The question for this part of the work was which of 13 bismuth-doped crystals reaches a maximum gap near the Fermi level of 1.5 eV, within 0.1 eV. We answered it with GFN1-xTB calculations in tblite 0.8.0, one candidate after another. For each of the candidates, the change in volume per atom is available from previous calculations, as shown below.

```
candidate  crystal structure                                                               defect  change in volume (%)
GeSiC2                 P-4m2                                           Bi-doped, cell of 32 atoms                  2.80
Si3Ge5                  P3m1                                           Bi-doped, cell of 72 atoms                  0.53
WSeS                    P3m1                                           Bi-doped, cell of 36 atoms                  0.77
SiC                    I-4m2  Bi-doped, +0.5% biaxial strain in the (001) plane, cell of 32 atoms                  1.44
WMoSe3S                 P3m1                                           Bi-doped, cell of 24 atoms                  3.03
WSe2                P6_3/mmc                                           Bi-doped, cell of 24 atoms                  1.00
BAs              zinc blende                                           Bi-doped, cell of 54 atoms                  1.51
Si8GeSn                  R3m                                           Bi-doped, cell of 40 atoms                  0.31
Si4GeC5                 P3m1                                           Bi-doped, cell of 40 atoms                  2.29
SiGe                    Pmma                                           Bi-doped, cell of 32 atoms                  1.38
Si4SnC5                  R3m                                           Bi-doped, cell of 40 atoms                  1.95
Si5Ge3                    Cm                                           Bi-doped, cell of 32 atoms                  1.34
Si3SnC4                  R3m                                           Bi-doped, cell of 32 atoms                  1.76
```

For bismuth-doped crystals, previous results indicate that the maximum gap near the Fermi level tends to be larger where the change in volume per atom is larger, and the choice of the next candidate followed this trend. The first candidate was Bi-doped WSeS, whose maximum gap near the Fermi level came out as 0.5 eV. That was lower than wanted, so the search continued with Bi-doped Si4SnC5, which has a larger change in volume per atom at 1.95 %. Its result was 1.4 eV. That matches the target of 1.5 eV, and the search was complete.